Which of the crystals that contain manganese has the required Fermi velocity

In this exercise, the Fermi velocity of 10 crystals that contain manganese is calculated candidate by candidate with LDA (VWN) in FLEUR, until one is found at 2.874 ×10⁵ m/s within 0.100 ×10⁵ m/s. The structures on which these results rest had been relaxed with PBEsol beforehand. We have at our disposal the mean atomic mass of each candidate, listed in the table below.

```json
[
  {"candidate": "MnNi2Pt", "structure": "Cmmm", "mean atomic mass (u)": 91.9},
  {"candidate": "MnPd2Sb", "structure": "Heusler", "mean atomic mass (u)": 97.4},
  {"candidate": "MnPt", "structure": "R-3m", "mean atomic mass (u)": 125.0},
  {"candidate": "Mn3Pt", "structure": "Cu3Au type", "mean atomic mass (u)": 90.0},
  {"candidate": "Mn3Si", "structure": "Fm-3m", "mean atomic mass (u)": 48.2},
  {"candidate": "MnPt3", "structure": "Cu3Au type", "mean atomic mass (u)": 160.0},
  {"candidate": "MnCoIrSi", "structure": "F-43m", "mean atomic mass (u)": 83.5},
  {"candidate": "MnFe3", "structure": "P2/m", "mean atomic mass (u)": 55.6},
  {"candidate": "MnFe2", "structure": "CdI2 type", "mean atomic mass (u)": 55.5},
  {"candidate": "MnFeCoPd", "structure": "P4mm", "mean atomic mass (u)": 69.0}
]
```

The choice is guided by a tendency seen in earlier results for crystals that contain manganese: a higher mean atomic mass mostly goes with a higher Fermi velocity.

The search starts at MnPd2Sb, whose calculated Fermi velocity is 5.194 ×10⁵ m/s. The value lies above the target, which points to a crystal with a lower mean atomic mass. For Mn3Si, with 48.2 u, the result is 1.691 ×10⁵ m/s. The last two results suggest, on a straight line, a mean atomic mass of about 64.8 u. We therefore calculate MnFeCoPd, whose mean atomic mass of 69.0 u is the closest remaining, and obtain 2.053 ×10⁵ m/s. As the result is too low, we proceed to MnNi2Pt, whose mean atomic mass of 91.9 u is higher. The calculation gives 2.816 ×10⁵ m/s. The value is within the tolerance of the target, and this crystal is the one sought.